### Finding the share of Ge replaced by Si at which Ge3SnO8 (C2/m) reaches a target lattice parameter b

The task is to find the share of Ge replaced by Si at which Ge3SnO8 (C2/m) has a lattice parameter b of 5.849 Å, to within 0.010 Å. Calculations with r2SCAN, performed in VASP 6.6.1, provide the answer. Only the settings 0, 33.3, 66.7 and 100 % can be used in the calculations.

Starting at 0 %, the value comes out as 5.940 Å.

An initial value above the target, obtained at the limit of the range, left settings on only one side to try. Next was 33.3 %: 5.845 Å. This agrees with the target of 5.849 Å within the tolerance, which concludes the search after two runs.